### The pressure needed for a given Drude plasma energy of ZrH2 (I4/mmm)

For ZrH2 (I4/mmm), the question is which pressure gives a Drude plasma energy of 3.84 eV, with a tolerance of 0.02 eV. The runs use PBEsol in VASP. Calculations are available only at 0, 4, 8 and 12 GPa.

A first run at 0 GPa yields 3.74 eV. The search began at the end of the range of settings, where the result came out too low. This leaves settings on one side only. With 8 GPa the calculation gives 3.96 eV. By a linear estimate from the last two runs, the target lies at about 3.6 GPa. The closest setting that can be used is 4 GPa, and it gives 3.85 eV. The target is reached within the tolerance, and the search finishes here.